Among 9 crystals of space group P3m1, one with an isotopically pure lattice thermal conductivity at 300 K of 46.62 W/(m K), within 2.00 W/(m K), is sought. Candidates are calculated one at a time with PET-OMat-S+D3(BJ) in UPET.

From earlier calculations, the transverse speed of sound of every candidate is already known.

| candidate | transverse speed of sound (km/s) |
|---|---|
| Zn3TeS2 | 2.37 |
| Al3As2P | 3.53 |
| Ga5InP6 | 3.18 |
| Ga4In2Sb3As3 | 2.26 |
| Zn2BeS3 | 3.23 |
| Ga5InAs6 | 2.54 |
| Zn2TeS | 2.10 |
| GaInP2 | 2.88 |
| Ga5InSb6 | 2.12 |

Earlier results for crystals of space group P3m1 show that those with a higher transverse speed of sound mostly have a higher isotopically pure lattice thermal conductivity at 300 K, and this guides the choice.

Ga5InSb6 comes first. Its isotopically pure lattice thermal conductivity at 300 K is 6.04 W/(m K). Since the value is too low, Al3As2P follows, with its higher transverse speed of sound of 3.53 km/s. The result is 50.10 W/(m K). Linear estimate from the last two results: a transverse speed of sound of about 3.42 km/s. The closest remaining candidate is Zn2BeS3, at 3.23 km/s, giving 23.58 W/(m K). No untried candidate has a transverse speed of sound between 3.23 km/s and 3.53 km/s, which is where the results so far and the search rule put the wanted crystal. The search therefore stops. Its closest result was 50.10 W/(m K), for Al3As2P.